### Finding a target electron affinity among films with (11-20) faces

The goal is a crystal with an electron affinity of 2.861 eV. A deviation of up to 0.050 eV is accepted. There are 11 films with (11-20) faces to choose from. We calculate them one by one with PBE+D3 in GPAW 26.7.0. Before these calculations, the structures were relaxed with a different method, PBE. The band gap of each candidate is known from earlier calculations. The values are listed below.

| candidate | crystal structure | film | band gap (eV) |
|---|---|---|---|
| Mg2AsI(11-20) | R3m | 11.2 Å | 1.22 |
| AlB3N4(11-20) | P3m1 | 6.8 Å | 2.25 |
| In3SbAsP(11-20) | P3m1 | 4.4 Å | 1.52 |
| CdHgTeSe(11-20) | R3m | 9.1 Å | 1.01 |
| MgZnCdTe3(11-20) | P3m1 | 4.5 Å | 2.32 |
| Sr2IBrCl2(11-20) | R3m | 9.6 Å | 3.75 |
| MgZnSe2(11-20) | P3m1 | 8.3 Å | 2.36 |
| AlGaSbP(11-20) | R3m | 6.2 Å | 0.18 |
| AlGaSbAs(11-20) | P3m1 | 4.2 Å | 1.65 |
| GaInAsP(11-20) | R3m | 8.3 Å | 1.22 |
| GaP(11-20) | – | 8 Å, P at the surface | 1.82 |

Earlier work on films with (11-20) faces shows a trend. A larger band gap mostly comes with a smaller electron affinity. The next candidate is chosen with this in mind.

First comes AlGaSbAs(11-20). Its result is 3.547 eV.

The value exceeds the target. A larger band gap is called for. MgZnSe2(11-20) has 2.36 eV and gives 3.690 eV.

This result goes the wrong way. By the rule of thumb, MgZnSe2(11-20) should have come closer. Clearly the band gap is not the only factor. The search continues. Since the result is too high, Sr2IBrCl2(11-20) comes next. Its band gap of 3.75 eV is larger. The calculation gives 2.837 eV.

This meets the target of 2.861 eV, so the search ends here.